The task here is to find the pressure at which the lattice parameter c of GeSb2Se4 (I-4m2) comes to 11.145 Å, within 0.005 Å. We answer it by calculation with r2SCAN in VASP 6.6.1. Only a discrete set of settings can be examined here, namely 0, 0.5, 1 and 1.5 GPa.

We begin at 0 GPa and obtain 11.256 Å. It helps here to recall that pressure usually shortens the lattice parameters. The value obtained so far is too high, so the next run uses 0.5 GPa, on the side this indicates, and yields 11.218 Å. A straight line through the last two points meets the target at about 1.46 GPa. The nearest available setting, 1.5 GPa, yields 11.147 Å. That is within the tolerance, and the search stops here.